This search covers 15 crystals that contain antimony, and the aim is a maximum zone-centre phonon frequency without LO shift of 621.0 cm⁻¹ within 30.0 cm⁻¹. Candidates are calculated one by one with SevenNet-l3i5 in SevenNet.

From earlier calculations, the volumes per atom of the candidates are as follows.

| candidate | structure | volume per atom (Å³) |
|---|---|---|
| Ga6InSb5N2 | R3m | 24.6 |
| Al5Sb4As | R3m | 29.0 |
| Al6Sb3As2P | P31m | 26.3 |
| Ni9Sn2Sb | I4/mmm | 13.0 |
| AlGa2In2Sb5 | Imm2 | 32.4 |
| Ag3Bi2SbTe6 | P-3m1 | 29.6 |
| GaHgSbSe | R3m | 30.3 |
| AlCuSb4O12 | P2/m | 11.8 |
| ZnGeSbP | I2_12_12_1 | 24.5 |
| TaFeSb | half-Heusler | 17.6 |
| In2SbP | P-4m2 | 31.4 |
| AgSbTeSe | P3m1 | 27.0 |
| Li2NbSbO6 | R-3 | 11.0 |
| BiSbTe3 | Cc | 35.6 |
| Ag2Sb8O21 | C2/m | 12.0 |

The choice draws on earlier results for crystals that contain antimony: those with a larger volume per atom mostly show a lower maximum zone-centre phonon frequency without LO shift. First in line is TaFeSb, whose maximum zone-centre phonon frequency without LO shift is 206.8 cm⁻¹. Since the result is below the target, the next candidate has a smaller volume per atom. The choice is AlCuSb4O12 (11.8 Å³), which gives 625.3 cm⁻¹. That value lies close enough to 621.0 cm⁻¹, and this crystal ends the search after two runs.